Among 14 crystals that contain arsenic I want to find one with a formation energy of -0.4756 eV/atom, within 0.0200 eV/atom. The formation energy is computed with PBEsol in Quantum ESPRESSO 7.5 for one candidate after another. The table below lists the mean atomic mass of each candidate, which is already known.

| candidate | structure | mean atomic mass (u) |
|---|---|---|
| Al3In2Sb2As3 | Cm | 77.89 |
| ScAlIn4As5N | P3m1 | 76.65 |
| AlGaAsP | P3m1 | 50.65 |
| Ga5As2P3 | Cm | 59.14 |
| Al4SbAs2P | R3m | 51.31 |
| CrFeAsP | P3m1 | 53.43 |
| Al2InAsN2 | P3m1 | 45.29 |
| VMnAs2 | P-3m1 | 63.93 |
| Ga5As2P3 | C2 | 59.14 |
| Al5As3P2 | Cm | 42.16 |
| Al2Ga4SbAs4P | C2 | 65.44 |
| Al2AsP | Pmm2 | 39.96 |
| Y2AsPSe8 | I-4m2 | 76.29 |
| YAlGa2As4 | Pm | 69.38 |

Earlier results tell me that, for crystals that contain arsenic, the formation energy mostly follows the mean atomic mass. This guides which candidate I try next.

Starting with Al2AsP, I get -0.5015 eV/atom.

Since the value lies below the target, I choose a crystal with a higher mean atomic mass. This is Al5As3P2 (42.16 u), which gives -0.4891 eV/atom.

This is near enough to -0.4756 eV/atom, and I take this crystal as the one sought.